This example searches among 12 crystals of space group P4/mbm. The goal is a mean nearest-neighbour distance of 1.73 Å, within 0.02 Å. Each run calculates one candidate with r2SCAN in the unnamed code. The mean atomic mass of each candidate is already known. It is listed below.

| candidate | mean atomic mass (u) |
|---|---|
| PbSeS | 106.08 |
| Zr2TiSi2 | 57.30 |
| LiHg2Si2 | 92.86 |
| HfPbO3 | 86.74 |
| Ti2In5 | 95.69 |
| SiSeS | 46.37 |
| SnSeS | 76.58 |
| LuB2C2 | 44.12 |
| La2InNi2 | 102.01 |
| Nb3B2 | 60.07 |
| SrHfO3 | 62.82 |
| GeSeS | 61.22 |

To choose, we look at earlier results for crystals of space group P4/mbm. There, a larger mean nearest-neighbour distance mostly goes with a higher mean atomic mass.

Start with HfPbO3. Its mean nearest-neighbour distance is 2.20 Å. Too high. We move to a lower mean atomic mass and choose Zr2TiSi2 (57.30 u). This gives 2.60 Å. For Zr2TiSi2 the value moved the wrong way. The rule of thumb fails here. The mean atomic mass alone does not decide the result. We continue. We are too high. A crystal with a lower mean atomic mass should help. LuB2C2 has 44.12 u and gives 1.73 Å. So this is the crystal we wanted. The search took three runs.